**Finding the thickness of a film with (10-10) faces that gives ZnO (wurtzite) the wanted band gap**

The question here is at which thickness of a film with (10-10) faces the band gap of ZnO (wurtzite) reaches 1.05 eV, within 0.02 eV. Calculations with PBE in Quantum ESPRESSO are used to answer it. Only the settings 5.7, 8.5, 11.4 and 14.2 Å can be used for the calculations.

At 11.4 Å, the first calculation gives 0.93 eV. The value is too low, and a single run does not indicate the direction. A second run at 8.5 Å therefore follows, and it gives 1.06 eV. This meets the tolerance, and no further runs are needed.